Using GPAW at the LDA level, we looked for a crystal among 11 films with (110) faces whose maximum atomic spin moment is 0.78 μB, within 0.09 μB, one calculation at a time.

Previous calculations provide the density of states near the Fermi level for every candidate, listed below.

```
candidate       crystal structure                    film  DOS within 0.2 eV of the Fermi level (states/eV per atom)
FeCoRuSi(110)               F-43m                   4.0 Å                                                       0.86
MnFe2Si(110)              Heusler                   7.7 Å                                                       0.96
CeTe(110)               CsCl type                   5.3 Å                                                       4.34
Mn5Ga3Pt2(110)                  –  9 Å, Pt at the surface                                                       0.70
MnAl2Ni(110)               P4/mmm                   5.9 Å                                                       0.72
MnCo2Si(110)              Heusler                   5.8 Å                                                       0.83
MnGa(110)                  P4/mmm                   7.5 Å                                                       0.63
CeY2Te3(110)                    –   8 Å, Y at the surface                                                       2.25
Mn5Al2Ga3(110)                  –  9 Å, Al at the surface                                                       0.67
MnZnS2(110)                P4/mmm                   9.8 Å                                                       0.45
Mn5Ga3Sn2(110)                  –  9 Å, Sn at the surface                                                       0.59
```

Going by earlier results for films with (110) faces, candidates with a higher density of states near the Fermi level should mostly have a smaller maximum atomic spin moment, so the choice is made on that basis.

For MnFe2Si(110), the first candidate, the maximum atomic spin moment is 2.25 μB.

Too high. A higher density of states near the Fermi level should help, so CeY2Te3(110) (2.25 states/eV per atom) comes next, giving 0.73 μB.

This is the crystal sought, so the search ends here.